## Screening of films that contain scandium for a target surface energy

The task is to find, among 8 films that contain scandium, one with a surface energy of 0.60 J/m² within 0.04 J/m². Candidates are calculated one by one with PET-MAD-S 1.6 in UPET.

The mean nearest-neighbour distance of each candidate is known from earlier calculations and is listed below.

```
candidate          crystal structure    film  mean nearest-neighbour distance (Å)
Sc2O3(100)                      C2/m   4.3 Å                                 2.02
ScZr3Si4(100)                   Imm2   5.7 Å                                 2.55
ScSb(001)                  rock salt   8.8 Å                                 2.89
YScInN3(010)                    Imm2   4.7 Å                                 2.25
ScCu2N2Cl(11-20)               P-6m2   9.5 Å                                 2.03
Sc2CN(110)                    P4/mmm   6.9 Å                                 2.24
Sc2SnO5(001)                    Cmcm   5.2 Å                                 1.95
Sc2Ge2Te3Se2(010)                 Cm  11.4 Å                                 2.69
```

For films that contain scandium, earlier results link a larger mean nearest-neighbour distance to a lower surface energy in most cases. The choice of the next candidate follows this trend.

First comes ScZr3Si4(100). Its surface energy is 2.28 J/m². Since the value lies above the target, ScSb(001) is chosen next for its larger mean nearest-neighbour distance of 2.89 Å. It yields 0.61 J/m². This crystal meets the target of 0.60 J/m² within the tolerance and is the one that was looked for.